This search looked for the strain along the line at right angles to a shortest lattice vector under uniaxial stress that brought the ionisation energy of SnO2 (single layer) to 8.366 eV, with a tolerance of 0.005 eV, using PBEsol in GPAW. The workflow allowed runs at -1, 0, +1 and +2 % and at no other settings.

A first calculation was made at -1 %. The result was 8.436 eV. A value that was too high came from the first run, which had used the setting at the end of the range. The search therefore continued with +1 % on the only side left, and this run gave 8.368 eV. With the result within the tolerance around the target of 8.366 eV, the search was complete after two runs.